# Screening crystals that contain cobalt for a wanted value of volume per atom

I want to find, among 11 crystals that contain cobalt, one with a volume per atom of 10.99 Å³ within 0.30 Å³. Each candidate is calculated separately with RPBE in the unnamed code. Known in advance is the mean atomic mass of each candidate, as follows.

| candidate | mean atomic mass (u) |
|---|---|
| CoSi2 (fluorite) | 38.37 |
| CoMo (P4/mmm) | 77.44 |
| ZrCoAs (P-42m) | 75.03 |
| CoTe (NiAs type) | 93.27 |
| Ti3Co3SiGe2 (P-6) | 54.86 |
| Li2Co3Ni3C2 (P-4m2) | 39.08 |
| Mg2Co3Ni3C2 (P-4m2) | 42.55 |
| CrCo2Si (Heusler) | 49.49 |
| Ba2CoMoO6 (Fm-3m) | 52.55 |
| ZrCoAs (P4/nmm) | 75.03 |
| CoCuSbP (P3m1) | 68.80 |

Among crystals that contain cobalt, a higher mean atomic mass has mostly gone with a larger volume per atom in earlier results, and this guides my choice.

I start with Li2Co3Ni3C2, whose volume per atom comes out as 10.67 Å³. Since that falls short, I pick Mg2Co3Ni3C2, with the higher mean atomic mass of 42.55 u. Its result is 11.17 Å³. This crystal is the answer, and I need no further candidates.